### Tuning the band gap of WMoTe4 (P-6m2) by pressure

Calculations with r2SCAN+rVV10 in VASP 6.6.1 were used to locate the pressure at which the band gap of WMoTe4 (P-6m2) came to 0.78 eV, within 0.01 eV. Prior to these calculations, the structures were relaxed with rev-vdW-DF2. Only the settings 0, 1, 2, 3 and 4 GPa were available for the calculations.

The starting point was 0 GPa, with a result of 0.84 eV. An extreme setting was used first, and its result was too high. This left settings on one side only. Of these, 2 GPa was calculated next, with a result of 0.72 eV. A linear estimate based on the last two runs gave about 1.0 GPa, and the next calculation was made at the nearest setting, 1 GPa. It gave 0.78 eV. The target of 0.78 eV was thus met within the tolerance, and no further runs were made.